Target maximum zone-centre phonon frequency without LO shift: a search through crystals of space group R-3m that contain sulfur

Task: find which of 10 crystals of space group R-3m that contain sulfur had a maximum zone-centre phonon frequency without LO shift of 235 cm⁻¹, within 4 cm⁻¹. The maximum zone-centre phonon frequency without LO shift was calculated with PBE in SIESTA, one candidate at a time. The mean nearest-neighbour distance of each candidate was already known from earlier calculations:

\begin{tabular}{lr}
\hline
candidate & mean nearest-neighbour distance (Å) \\
\hline
GeSnS2 & 2.80 \\
BaHgS2 & 2.56 \\
BaSnS2 & 3.07 \\
SrMgS2 & 2.78 \\
PbSnS2 & 2.97 \\
NaCrS2 & 2.54 \\
NaLuS2 & 2.76 \\
CsLaS2 & 3.10 \\
CdSnS2 & 2.82 \\
Ge2SeS & 2.78 \\
\hline
\end{tabular}

For crystals of space group R-3m that contain sulfur, earlier results showed mean nearest-neighbour distance and maximum zone-centre phonon frequency without LO shift moving in opposite directions: where the mean nearest-neighbour distance was larger, the maximum zone-centre phonon frequency without LO shift was mostly lower. The candidates were chosen accordingly.

The search began with BaHgS2. Result: 357 cm⁻¹. Above target, so the search went to PbSnS2, whose mean nearest-neighbour distance of 2.97 Å is larger. Result: 219 cm⁻¹. Result too low. Moved to a smaller mean nearest-neighbour distance with CdSnS2 (2.82 Å): 235 cm⁻¹. That matched the target of 235 cm⁻¹ within the tolerance, and the search among crystals stopped here.